## How the biaxial strain in the (11-20) plane sets the density of LiHF2 (R-3m)

The aim here is to find the biaxial strain in the (11-20) plane at which LiHF2 (R-3m) has a density of 2.30 g/cm³, to within 0.01 g/cm³, using rSCAN in VASP. The choice is restricted to the settings 0, +1.5, +3 and +4.5 %, since runs are possible at these values only.

We start at 0 %, which gives 2.34 g/cm³.

It is well established that stretching a crystal usually lowers its density. With the current value too high, the sensible next choice is +1.5 %, and it yields 2.30 g/cm³.

This is close enough to the target of 2.30 g/cm³, within the tolerance, and the search ends after two runs.